# Setting the density of TaW4Mo3 (Cmmm) by adjusting the strain along [010] under uniaxial stress

Here I determine the strain along [010] under uniaxial stress at which TaW4Mo3 (Cmmm) reaches a density of 15.69 g/cm³, within 0.01 g/cm³, by calculation with PBEsol in VASP 6.6.1. For the calculations, I am limited to -1, 0, +1 and +2 %.

The first run, at 0 %, gives 15.82 g/cm³. +2 % is the next setting I try, because the value is too high and stretching a crystal usually lowers its density. It yields 15.68 g/cm³.

I am now within the tolerance of the target and stop after two runs. If I interpolate between the runs, the value 15.69 g/cm³ falls at about +1.86 %.